Here, 8 crystals that contain magnesium are candidates for a minimum direct gap of 1.60 eV, with a tolerance of 0.08 eV. Their minimum direct gaps are calculated singly with revPBE+D3, run in GPAW, until one fits. Relaxation of the crystal structures preceded these calculations and was carried out with PBE. The candidates are listed below together with their mean atomic mass, which is known beforehand.

| candidate | structure | mean atomic mass (u) |
|---|---|---|
| MgZnSe2 | P3m1 | 62 |
| Mg3ZnO4 | C2/m | 25 |
| MgHg3SeS3 | Pm | 100 |
| MgZn2O3 | P3m1 | 34 |
| Mg3ZnO4 | Pm-3m | 25 |
| Mg3ZnO4 | Cmmm | 25 |
| MgCdS2 | P3m1 | 50 |
| Mg3ZnO4 | P4/mmm | 25 |

Among crystals that contain magnesium, previous calculations indicate that a higher mean atomic mass usually goes with a smaller minimum direct gap. This trend informs which candidate to examine next.

For Mg3ZnO4 (Pm-3m), the first crystal examined, the result is 3.28 eV.

Too high, then. Moving to a higher mean atomic mass leads to MgZnSe2 (62 u), for which the calculation returns 1.65 eV.

This crystal fulfils the requirement, and no further candidates need to be examined.